# Which value of the biaxial strain in the (110) plane gives Hg2IBr (I4mm) the wanted band gap

The aim was a band gap of 2.90 eV for Hg2IBr (I4mm), within 0.01 eV, by varying the biaxial strain in the (110) plane. Calculations used PBE0@PBE in GPAW 26.7.0. We took the structures from earlier relaxations with PBEsol. Only 0, +1, +2 and +3 % are available as settings for the runs.

We started at +1 %. This gives 2.86 eV.

Since the result is too low, we tried 0 % to see the trend. It gives 2.81 eV.

A straight line through the last two runs reaches the target at about +1.8 %. The nearest available setting is +2 %, which gives 2.90 eV.

This meets the target within the tolerance. The search required three runs.

The table summarizes the runs described above in chronological order.

```
strain (%)  band gap (eV)
1                    2.86
0                    2.81
2                    2.90
```